The aim is a transverse strain of 0.23 % for Sc3SnB (Pm-3m), within 0.04 %, and the setting to vary is the strain along [111] under uniaxial stress. Each run is a PBEsol calculation in Quantum ESPRESSO. Runs are possible at -2, -1, +1 and +2 %, and at no other settings.

At +1 % I obtain -0.22 %.

The value so far is too low. Since a crystal that is stretched in one direction usually shrinks across it, I move to -2 %, which gives 0.44 %.

The linear estimate from the last two runs is about -1.0 %. The nearest setting I can use is -1 %, and there I obtain 0.22 %.

The result lies within the tolerance of the target, so I am done after three runs.